The aim here is to find, among 10 films that contain selenium, one with a work function of 4.178 eV to within 0.040 eV. Each candidate is calculated in turn using LDA in CP2K.

For reference, the following table lists the mean nearest-neighbour distance of each candidate, taken from earlier calculations.

```
candidate,crystal structure,film,mean nearest-neighbour distance (Å)
MnSe(001),rock salt,5.1 Å,2.5696
ScSe(11-20),NiAs type,7.5 Å,2.6137
SnSe(110),rock salt,6.3 Å,2.8701
Cu3SeO2(101),–,"8 Å, Se at the surface",1.9583
ScBSe3(100),I-4m2,5.4 Å,2.2122
Ni4Te3Se(10-10),–,"14 Å, Se at the surface",2.5397
Ti3SeO5(100),–,"14 Å, Se at the surface",1.9610
NiTeSe(11-20),P3m1,9.3 Å,2.3493
Cu2GeSe3(010),Imm2,5.8 Å,2.3148
Sn2TeSe(100),C2/m,21.3 Å,2.9227
```

Looking at earlier results for films that contain selenium, a larger mean nearest-neighbour distance usually comes with a smaller work function. The search makes use of this.

1. First up is MnSe(001), which gives 4.359 eV.
2. That is too high, so we turn to a crystal with a larger mean nearest-neighbour distance: SnSe(110), whose mean nearest-neighbour distance is 2.8701 Å. It gives 4.332 eV.
3. Too high, so a larger mean nearest-neighbour distance is called for. The next choice is Sn2TeSe(100), at 2.9227 Å, and it yields 4.205 eV.

This is the crystal we were looking for, so the search stops here.